# Strain along [001] under uniaxial stress as a control parameter for the density of FeCo2NiB4 (Amm2)

Calculations at the PET-OMat-S level with UPET 0.3.1 were used to find the strain along [001] under uniaxial stress for which the density of FeCo2NiB4 (Amm2) equals 7.21 g/cm³ to within 0.01 g/cm³. Runs can be performed only at the settings -1.2, 0, +1.2 and +2.4 %, and no intermediate values are accessible.

At 0 %, a value of 7.27 g/cm³ was obtained.

The value obtained so far was too high. Since stretching a crystal usually lowers its density, the search moved to +2.4 %, which gave 7.21 g/cm³.

With this value, the target is reproduced within the tolerance, and the search was terminated.